Using VASP with PBE, the search determines the biaxial strain in the (10-10) plane at which the in-plane stress of ZrMoN2 (R-3m) equals 4.3 GPa, within a tolerance of 0.5 GPa. Calculations are limited to a fixed set of settings, namely -1.5, -0.75, +0.75 and +1.5 %.

Starting at +1.5 %, the workflow obtains 5.3 GPa. The latest result is too high. The next setting is taken from the side indicated by the fact that more stretching needs more tensile stress, so the search proceeds to -0.75 %, where the value is -2.8 GPa. The target lies between the results at -0.75 % and +1.5 %, so the next run is at +0.75 %, between the two. It gives 2.8 GPa. Between +0.75 % and +1.5 %, two neighbouring settings, the result crosses the target of 4.3 GPa, although neither run lands within the tolerance. The workflow reports +1.5 % as the closest, with 5.3 GPa, and notes that interpolating linearly between the two results gives about +1.20 %.

All of these runs are collected in the following table, in the sequence in which they were carried out.

```
strain (%)  in-plane stress (GPa)
1.5                           5.3
-0.75                        -2.8
0.75                          2.8
```